Searching crystals that contain scandium for a target bulk modulus

This search asks which of 12 crystals that contain scandium has a bulk modulus of 211.94 GPa, within 6.00 GPa. We calculate the bulk modulus with PBE in GPAW 26.7.0, one candidate at a time.

Earlier calculations supply these values of the volume per atom for the candidates:

```
candidate   structure  volume per atom (Å³)
ScGaN2           P3m1                13.328
Sc3InN4        P4/mmm                11.845
ScBi        rock salt                27.357
Sc3InC          Pm-3m                18.804
ScSi3      Cu3Au type                15.613
YScP2O8         I-4m2                11.579
Sc2AlN3         P-3m1                10.464
ScAlN2           P3m1                12.556
YScGaN3          P3m1                11.928
Li2ScBiS4        C2/m                20.031
ScGa        CsCl type                18.894
ScGaF6            R-3                14.647
```

For crystals that contain scandium, earlier results link a larger volume per atom to a lower bulk modulus in most cases, and the choice of the next candidate follows this trend.

We start with ScGa, whose bulk modulus comes out as 76.62 GPa. Too low, so we choose Sc2AlN3, whose volume per atom is smaller at 10.464 Å³. Its result is 213.88 GPa. That matches the target of 211.94 GPa within the tolerance, and the search ends after two runs.